For ZrTiPb2O6 (Pmm2), the question was at which strain along [001] under uniaxial stress its volume per atom would equal 14.194 Å³, to within 0.010 Å³. Runs with PET-OMat-S in UPET were made to answer it. Runs were possible at -2, -1, 0, +1 and +2 % and at no intermediate or further settings.

A first run was made at 0 % and gave 14.348 Å³. The result up to this point had been too high. As stretching a crystal usually gives it more volume, -1 % lay on the side that should correct this, and it gave 14.268 Å³. A straight line through the last two runs reached the target at about -1.9 %. The nearest available setting was -2 %, which gave 14.196 Å³. This met the target within the tolerance, which concluded the search.